We had 11 crystals that contain vanadium and wanted one with a bulk modulus of 167.0 GPa, give or take 7.0 GPa. Each candidate took its own PET-OMat-S calculation in UPET, one after the other.

Earlier calculations had already given us the formation energy of all the candidates. They are listed here.

```json
[
  {"candidate": "VW2CN2 (Amm2)", "formation energy (eV/atom)": -0.445},
  {"candidate": "VSi3C4 (P3m1)", "formation energy (eV/atom)": -0.087},
  {"candidate": "VPt2Si (P2_1/m)", "formation energy (eV/atom)": -0.443},
  {"candidate": "V6As5P (P-62m)", "formation energy (eV/atom)": -0.510},
  {"candidate": "TaNbVC3 (C2/m)", "formation energy (eV/atom)": -0.520},
  {"candidate": "NbV3Si3Ge (Pm)", "formation energy (eV/atom)": -0.273},
  {"candidate": "HfVSi8C10 (Cm)", "formation energy (eV/atom)": -0.115},
  {"candidate": "Nb5VN6 (P-6m2)", "formation energy (eV/atom)": -1.048},
  {"candidate": "TiTa2VC4 (Pmmm)", "formation energy (eV/atom)": -0.669},
  {"candidate": "VWGe4 (Pmc2_1)", "formation energy (eV/atom)": -0.032},
  {"candidate": "VMn5Co4 (P4/mmm)", "formation energy (eV/atom)": -0.074}
]
```

We relied on a trend from earlier results for crystals that contain vanadium: a higher formation energy mostly came with a lower bulk modulus. First up was HfVSi8C10. Its bulk modulus was 192.8 GPa. That was too high, so the next crystal had a higher formation energy. It was VWGe4, with -0.032 eV/atom, and it gave 143.9 GPa. We drew a straight line through the last two points, which hit the target at a formation energy of about -0.071 eV/atom. The closest remaining candidate was VMn5Co4 (-0.074 eV/atom), and it came out at 171.3 GPa. That matched the target of 167.0 GPa, and the search ended after three runs.